The search covers 11 films with (010) faces and looks for an ionisation energy of 4.17 eV within 0.08 eV. Each candidate is calculated in turn with PBE in VASP 6.6.1. The following mean nearest-neighbour distances come from earlier calculations on the candidates.

\begin{tabular}{lrrr}
\hline
candidate & crystal structure & film & mean nearest-neighbour distance (Å) \\
\hline
Si2GeN4(010) & P2\_1/m & 6.0 Å & 1.6978 \\
NaNO2(010) & Imm2 & 5.5 Å & 1.5363 \\
GaIn3Sb4(010) & Cm & 4.6 Å & 2.7476 \\
Ba2LaNbO6(010) & C2/m & 6.1 Å & 2.1468 \\
Ge2N2O(010) & Cmc2\_1 & 8.8 Å & 1.7850 \\
Si2N2O(010) & Cmc2\_1 & 5.5 Å & 1.6406 \\
Pb6SeS5(010) & C2/m & 12.8 Å & 2.7880 \\
ScInN2(010) & Pmmn & 4.6 Å & 2.2242 \\
ZrHfO4(010) & P2\_1/c & 9.8 Å & 2.0108 \\
Cd3HgSe2S2(010) & Cm & 10.8 Å & 2.5658 \\
Al2InBi2As(010) & Cm & 8.9 Å & 2.6142 \\
\hline
\end{tabular}

Within films with (010) faces, candidates with a larger mean nearest-neighbour distance have mostly shown a lower ionisation energy in earlier results, which directs the selection.

Ba2LaNbO6(010) comes first and gives 4.57 eV.

The result lies above the target, so the search moves to a larger mean nearest-neighbour distance. ScInN2(010), at 2.2242 Å, gives 4.13 eV.

With this crystal the target 4.17 eV is met, and the search ends after two runs.